A target Debye temperature among crystals that contain phosphorus

Among 12 crystals that contain phosphorus, we look for one with a Debye temperature of 741.64 K ± 20.00 K. Candidates are calculated one by one with optB88-vdW in SIESTA 5.4.2.

Each candidate's mean nearest-neighbour distance, as found in earlier calculations, is given in the table.

| candidate | mean nearest-neighbour distance (Å) |
|---|---|
| CdPbP2 (I-42d) | 2.62 |
| Y2PN (P4/mmm) | 2.66 |
| AlBP2 (R3m) | 2.11 |
| Sc2AsPO8 (I-4m2) | 1.73 |
| Al4PN3 (Cm) | 1.98 |
| B2PN (P-4m2) | 1.75 |
| La2PN (P4/mmm) | 2.87 |
| CaCdPF (P4/nmm) | 2.56 |
| InP (zinc blende) | 2.59 |
| InBSbP (R3m) | 2.23 |
| Cd2SnPbP4 (I-4) | 2.60 |
| In4Sb3P (P-43m) | 2.74 |

Since earlier results for crystals that contain phosphorus mostly pair a larger mean nearest-neighbour distance with a lower Debye temperature, the search is guided by the mean nearest-neighbour distance.

Starting with CaCdPF, the calculation gives 320.50 K. Too low, so next a crystal with a smaller mean nearest-neighbour distance: Al4PN3, at 1.98 Å. It gives 746.92 K. This is the crystal sought, and the search stops here after two runs.